Runs with PBEsol in GPAW are used to determine the thickness of a film with (100) faces at which RbGeCl3 (P2_1/m) has a mean nearest-neighbour distance of 2.5096 Å, within 0.0006 Å. The settings open to calculation are limited to 5.5, 10.9, 16.4 and 21.9 Å.

The initial calculation, at 16.4 Å, returns 2.5189 Å. The result exceeds the target, and a second point is needed to see which way to go. At 10.9 Å the value is 2.5164 Å. This moved towards the target but fell short. A run further on, at 5.5 Å, gives 2.5093 Å. That is close enough to the target of 2.5096 Å, and the search stops after three runs.